The question here is at which biaxial strain in the (0001) plane the mean nearest-neighbour distance of MgZnTe2 (P3m1) reaches 2.657 Å, within 0.002 Å. We answer it with PBEsol calculations in Quantum ESPRESSO 7.5. Runs can only be done at the following settings: -2.4, -1.2, 0, +1.2 and +2.4 %.

The first result, at 0 %, is 2.679 Å.

Given that stretching a crystal usually moves its atoms apart, and with the last value too high, the search moves on to −2.4 %. That run gives 2.658 Å. This falls inside the tolerance, so the search is finished.